Finding the share of Hf replaced by Zr for a target volume per atom in HfO2 (P4_2/nmc)

For HfO2 (P4_2/nmc), the volume per atom depends on the share of Hf replaced by Zr. This search finds the share of Hf replaced by Zr that gives a volume per atom of 10.98 Å³, within 0.02 Å³. The calculations are done with M06-SX in VASP 6.6.1. Calculations are restricted to the settings 0, 25, 50, 75 and 100 %.

A first calculation is made at 100 %. It returns 11.35 Å³. With 50 %, the second run gives 11.17 Å³. It is chosen because the first run, made at the end of the range, gave a value that is too high. Only one side of the range was left to search. The last step went in the right direction but not far enough. The next run goes further, to 25 %. It gives 11.08 Å³. The value approached the target but did not reach it. The setting is moved further, to 0 %. There the value is 10.98 Å³. The result matches the target of 10.98 Å³ within the tolerance. No further runs are needed.

Each run of the workflow has one row in the table below. The rows keep the order of the runs.

| share replaced (%) | volume per atom (Å³) |
|---|---|
| 100 | 11.35 |
| 50 | 11.17 |
| 25 | 11.08 |
| 0 | 10.98 |